For Li2TaNbO6 (R3), the biaxial strain in the (0001) plane is varied until the strain normal to the plane equals −0.5 % within 0.1 %. Each run uses PET-MAD-S 1.6 in UPET. Only the settings -1.6, -0.8, +0.8 and +1.6 % are accessible to the calculations.

The search starts at −0.8 %, which gives 0.4 %.

+0.8 % is chosen next because the value so far is too high and a crystal that is stretched in a plane usually gets thinner across it. It gives −0.5 %.

That lies within the tolerance, so no further run is needed. Total: two runs.